The goal is to find, among 11 crystals with the zinc-blende structure, one with a minimum direct gap of 3.4 eV to within 0.1 eV. We compute the minimum direct gap candidate by candidate, using PBE+D3(BJ) in SIESTA.

So we start from what earlier calculations give for the volume per atom of each candidate:

| candidate | volume per atom (Å³) |
|---|---|
| MgTe | 33.63 |
| BP | 11.71 |
| ZnTe | 29.05 |
| BSb | 18.26 |
| CuBr | 22.78 |
| BN | 5.93 |
| ZnS | 19.82 |
| GaAs | 23.42 |
| BAs | 13.83 |
| SiC | 10.43 |
| AlN | 10.50 |

Because earlier results for crystals with the zinc-blende structure show a larger volume per atom mostly paired with a smaller minimum direct gap, the volume per atom guides which candidate to try.

First up is ZnS, at 2.4 eV. Below the target. Next is BSb, whose volume per atom is smaller at 18.26 Å³, giving 3.0 eV. This undershoots. The search turns to BAs, whose volume per atom is smaller at 13.83 Å³. The result is 3.4 eV. That matches 3.4 eV, so the search ends here after three runs.